### Number of layers as a control on the electron affinity of AuBr (P4_2/ncm)

For AuBr (P4_2/ncm), we search for the number of layers that yields an electron affinity of 3.53 eV within 0.02 eV, running revTPSS calculations in VASP 6.6.1. A prior relaxation with r2SCAN+D3(BJ) supplies the crystal structures for these calculations. Only the settings 1, 2, 3 and 4 layers enter the calculations, so the answer must come from among them.

We begin at 1 layer and obtain 3.19 eV.

With the first run at the edge of the range and its value too low, every remaining candidate lies on one side. The search turns to 3 layers and obtains 3.53 eV. This meets the target of 3.53 eV within the tolerance, so no further runs are needed.